The aim was to find the strain along [110] under uniaxial stress at which the minimum direct gap of InP (zinc blende) reached 0.417 eV, within 0.005 eV. This was answered with PBE calculations in VASP. The set of settings was fixed in advance at -3, -2, -1 and 0 %, so runs could be made at these values only.

At 0 %, the first run gave 0.441 eV.

With the first run already at the end of the available settings and its result too high, only one side was left to search. The run at -2 % followed and gave 0.388 eV.

From the last two runs, a linear estimate pointed to about -0.9 %. At -1 %, the nearest setting available, the result was 0.418 eV.

This was within the tolerance, and the search ended after three runs.